TaSbO5 (I4mm): solving for the pressure that yields a given minimum direct gap

At what pressure does TaSbO5 (I4mm) reach a minimum direct gap of 2.02 eV, to within 0.01 eV? To find out, we run PBE calculations in GPAW 26.7.0 at several settings. Calculations are possible at 0, 1.5, 3, 4.5 and 6 GPa, and at no other settings.

To begin, we calculate at 0 GPa. The result is 1.97 eV.

With the first run at the end of the range already too low, every remaining candidate lies on one side. The workflow picks 1.5 GPa and obtains 2.03 eV.

Since the value is within the tolerance, the workflow stops at this point.